Consider W2MoN3 (Amm2). Calculations with MACE-MPA-0 in MACE are used to find the biaxial strain in the (001) plane at which its mean nearest-neighbour distance equals 2.179 Å, to within 0.002 Å. Runs are available only at -1, 0, +1 and +2 %, and no intermediate settings may be used.

Our first run is made at 0 %, and it gives 2.157 Å. So far the value is too low. Since stretching a crystal usually moves its atoms apart, the next setting should lie on the side that corrects this, and we therefore try +2 %, which gives 2.179 Å. That is close enough to 2.179 Å to meet the tolerance, and the search is therefore finished.